For SiGeSn (Cm), the biaxial strain in the (100) plane that gives a volume per atom of 25.978 Å³, within 0.050 Å³, is sought with SevenNet-l3i5 calculations in SevenNet 0.13.0. Runs can be made at -0.8, 0, +0.8 and +1.6 % and at no other settings.

Run one: 0 %, with 25.890 Å³. It is known that stretching a crystal usually gives it more volume. With the current value too low, the next setting is +0.8 %, giving 26.131 Å³. No setting meets the target of 25.978 Å³. It lies between the results of the neighbouring settings 0 % and +0.8 %, but neither is within tolerance. The closest is 0 %, at 25.890 Å³. A straight line between the two results reaches the target at about +0.29 %.